Among 11 crystals of space group R3, the task is to find one with an elastic constant C11 of 300.6 GPa, within 6.0 GPa. Candidates were run with PET-OMat-S in UPET, one by one.

Earlier calculations give the following values of volume per atom for the candidates.

| candidate | volume per atom (Å³) |
|---|---|
| LaRuBi2O6 | 15.378 |
| NbVAg2O6 | 12.157 |
| HfFe2PbO6 | 12.466 |
| V3CrO6 | 10.641 |
| LaFe2BiO6 | 12.700 |
| Mn4SiGe3 | 13.168 |
| Al5GaN6 | 10.816 |
| MnRu3Ge4 | 14.463 |
| FeIr3Sn4 | 17.483 |
| FeCuSn2O6 | 11.945 |
| Li2HfWO6 | 10.983 |

Among crystals of space group R3, a larger volume per atom has mostly gone with a lower elastic constant C11 in earlier results, and the search uses this. First in line is LaRuBi2O6. Its elastic constant C11 is 133.0 GPa. Since the value is too low, the next candidate should have a smaller volume per atom. That is V3CrO6, at 10.641 Å³, and it yields 302.9 GPa. The search is finished: this is the crystal that was sought, found after two runs.